For Co3Ru2Si10 (R-3m), we look for the pressure giving a volume per atom of 13.155 Å³, accepting results within 0.030 Å³. The calculations use AM05 in SIESTA. Only the settings 0, 2.5, 5 and 10 GPa are available for runs in this workflow.

The first run, at 10 GPa, gives 12.791 Å³. At this point the result is too low. It is known that pressure lowers the volume per atom, so the search moves to 2.5 GPa, obtaining 13.245 Å³. A straight line through the last two runs reaches the target at about 4.0 GPa. The nearest available setting is 5 GPa, which gives 13.083 Å³. No setting meets the tolerance. The target of 13.155 Å³ lies between the results for the neighbouring settings 2.5 GPa and 5 GPa, but neither is close enough. The nearer is 5 GPa, at 13.083 Å³. A straight line between the two results reaches the target at about 3.9 GPa.

The table below lists every run described above, in the order in which it was carried out.

| pressure (GPa) | volume per atom (Å³) |
|---|---|
| 10 | 12.791 |
| 2.5 | 13.245 |
| 5 | 13.083 |